Finding the strain along [110] under uniaxial stress that gives Ba2ZrTiO6 (P4/mmm) the density we want

Here is how I looked for the strain along [110] under uniaxial stress that brings the density of Ba2ZrTiO6 (P4/mmm) to 6.136 g/cm³, within 0.006 g/cm³. All runs used rigid-ion Morse in LAMMPS 22 Jul 2025. Keep in mind that the calculations can only be done at -2, -1, 0, +1 and +2 %.

The run at +1 % came first, with 6.081 g/cm³. With the current value too low, and given that stretching a crystal usually lowers its density, the sensible next step was 0 %. It produced 6.111 g/cm³. From a linear estimate through the last two runs, the target should be at about -0.8 %. At -1 %, the nearest available setting, the result was 6.140 g/cm³. This lands close enough to the target of 6.136 g/cm³, and the search ended after three runs.